Finding the strain along [010] under uniaxial stress that gives ZrHfTi2O8 (Cm) a chosen volume per atom

At which strain along [010] under uniaxial stress does the volume per atom of ZrHfTi2O8 (Cm) equal 13.073 Å³, within 0.010 Å³? Calculations with r2SCAN in the unnamed code settle it. Settings are fixed in advance. They are -3, -2, -1 and 0 %, and runs are possible at these only.

A first calculation at −1 % gives 13.208 Å³. So far the result is too high. Since stretching a crystal usually gives it more volume, the search moves to −2 %. That run gives 13.143 Å³. A linear estimate from the last two runs points to about −3.1 %. The closest setting that can be used is −3 %. The result there is 13.075 Å³. Result at −3 %: 13.075 Å³. It meets the target. The search needed three runs.